Which of the crystals that contain niobium has the desired density?

Out of 10 crystals that contain niobium, we look for a crystal whose density comes to 13.278 g/cm³, allowing 0.200 g/cm³. Its density is computed candidate by candidate with PBEsol in VASP. Each candidate's mean atomic mass, known beforehand, appears in the table that follows.

| candidate | structure | mean atomic mass (u) |
|---|---|---|
| BaSrTiNbO6 | P4mm | 46.2 |
| MgNb2 | P6_3/mmc | 70.0 |
| Ta3NbC2 | P3m1 | 110.0 |
| Ti6TaNbSi8 | Pmm2 | 49.1 |
| Li2Nb2PbO7 | I4/mmm | 43.2 |
| NbGe2B | P3m1 | 62.2 |
| TiTa2NbC4 | R3m | 68.8 |
| MgNb2O5 | Cmcm | 36.3 |
| NbAg3S4 | P-43m | 68.1 |
| TiNb | P3m1 | 70.4 |

The choice of candidates is guided by what earlier results show for crystals that contain niobium, namely that those with a higher mean atomic mass mostly have a higher density.

The search begins with Li2Nb2PbO7, which yields 6.113 g/cm³. Since the value lies below the target, we turn to a crystal with a higher mean atomic mass, namely Ta3NbC2 with 110.0 u, and obtain 13.354 g/cm³. This is within the tolerance around the target of 13.278 g/cm³, so the crystal sought has been found.